Let us find, among 15 crystals of space group C2/m, one whose shear modulus is 110.07 GPa within 5.00 GPa. We calculate the candidates one by one with MACE-MPA-0 in MACE. We start from the volume per atom of the candidates, which earlier calculations provide:

```
candidate   volume per atom (Å³)
Fe2Ni3Pt3                  13.26
Sn4TeSeS2                  27.63
Ta4NbMo                    17.70
YScN2                      13.22
Ni12PdPt2                  12.11
Co3PdGe4                   13.91
NbWGe4                     16.00
MgHfO3                     12.83
Cr3W4                      14.38
V2Cd2O7                    14.96
YSc3In2P5N                 19.10
YSc4N5                     12.23
Nb3Mo4                     16.62
ReMo4                      15.50
Y3Sc2GaN6                  12.97
```

This trend holds for crystals of space group C2/m in earlier results: a larger volume per atom mostly comes with a lower shear modulus. It helps us decide which candidate to try.

Starting with Cr3W4, we get 124.26 GPa.

That's above the target. Next is NbWGe4, whose volume per atom is larger at 16.00 Å³, and it gives 107.79 GPa.

So this crystal is the one we were looking for.